The mean nearest-neighbour distance of Al4Ga2Sb3N3 (P3m1) was to be brought to 2.2351 Å, within 0.0008 Å, by choice of the pressure. The runs used rVV10 in the unnamed plane-wave code. No runs were possible between or beyond the listed settings, which were 0, 0.5, 1, 1.5 and 2 GPa.

The run at 1 GPa came first and gave 2.2434 Å. Because pressure usually brings the atoms closer together and the value so far was too high, the setting 2 GPa was tried next. It gave 2.2352 Å. That met the target of 2.2351 Å within the tolerance, so the search stopped.